Target: an effective hole mass of 0.497 mₑ for Sb2TeSe2 (single layer), tolerance 0.008 mₑ. Variable: biaxial strain in its plane. Calculations: GLLB-SC in GPAW 26.7.0. Structural relaxation was done separately, with LDA, prior to these calculations. Only the settings -1.6, 0, +0.8 and +1.6 % can be run.

The search starts at 0 %, which gives 0.472 mₑ.

Too low. To establish the direction, the next run is at -1.6 %, which gives 0.243 mₑ.

Wrong direction. Next: +0.8 %, on the opposite side. Result: 0.493 mₑ.

The target of 0.497 mₑ is met within tolerance, and the search stops here.